The aim is to find which of 12 crystals of space group P-3m1 that contain oxygen has a formation energy of −3.0902 eV/atom, to within 0.0900 eV/atom. The formation energy is calculated for one candidate at a time with LDA in CP2K. Previously calculated values of the volume per atom are as follows for each candidate.

| candidate | volume per atom (Å³) |
|---|---|
| Sn2Sb2O5 | 15.36 |
| ScAl2InO6 | 10.36 |
| Al2SiPbO6 | 10.89 |
| ScAl2GaO6 | 9.69 |
| MgH2O2 | 7.55 |
| Al2SnPbO6 | 11.64 |
| ScGa2InO6 | 11.06 |
| Al2Ge2O5 | 10.63 |
| Pb2Sb2O5 | 15.79 |
| AlGaAg2O4 | 11.18 |
| Ga2Ge2O5 | 11.34 |
| Ga2InBiO6 | 12.27 |

Earlier results for crystals of space group P-3m1 that contain oxygen show that those with a larger volume per atom mostly have a higher formation energy, which guides the choice of candidate.

The first candidate is ScGa2InO6, with a formation energy of −2.5045 eV/atom.

The value is above the target. The next candidate has a smaller volume per atom: ScAl2InO6, at 10.36 Å³, which gives −3.1036 eV/atom.

This is the crystal being sought, so the search ends here.